At which biaxial strain in the (001) plane does the volume per atom of AlHO2 (Pmn2_1) come to 7.602 Å³, within 0.030 Å³? The question was answered with PBE calculations carried out in CP2K. Runs are available at -1.5, 0, +1.5 and +3 % and at no other settings, which means the setting in question can only be one of these.

A first calculation at 0 % yields 7.243 Å³.

It is known that stretching a crystal usually gives it more volume. With the current value too low, this pointed the search toward +3 %, and the run there gave 7.593 Å³. This lies within the tolerance, so the search ends here after two runs.